## Finding the biaxial strain in the (010) plane that gives Li5BrCl4 (Immm) the wanted volume per atom

For Li5BrCl4 (Immm), I'm looking for the biaxial strain in the (010) plane that gives a volume per atom of 17.847 Å³ ± 0.050 Å³, using PBEsol in CP2K. For this check, the available settings are -1.2, 0, +1.2 and +2.4 %, so the answer has to come from one of those.

Starting point 0 %, result 17.248 Å³. Stretching a crystal usually gives it more volume. Given that the value is too low, +2.4 % is the sensible next setting, and it gives 17.857 Å³. Close enough to the target of 17.847 Å³. Done after two runs. If one wanted exactly 17.847 Å³, interpolation points to about +2.36 %.